At which pressure does the density of ScNbO4 (P-4m2) come to 5.704 g/cm³, within 0.020 g/cm³? We settle this by calculations with PET-OMAD-S in UPET. Calculations are available only at the following settings: 0, 5, 10, 15 and 20 GPa.

The search opens with a run at 0 GPa, which gives 5.360 g/cm³. The value so far is too low. Since pressure raises the density, the next setting to try is 5 GPa, which gives 5.501 g/cm³. Drawing a straight line through the two most recent results, the target lies at roughly 12.2 GPa. At the nearest setting, 10 GPa, the result is 5.630 g/cm³. A straight line through the last two runs reaches the target at about 12.9 GPa. The nearest available setting is 15 GPa, which gives 5.748 g/cm³. Neither 10 GPa nor 15 GPa gives a result within the tolerance, although the target of 5.704 g/cm³ lies between their results. Since they are neighbouring settings, there is nothing left to try. We report 15 GPa as the closest, with 5.748 g/cm³, and note that a straight line between the two results reaches the target near 13.1 GPa.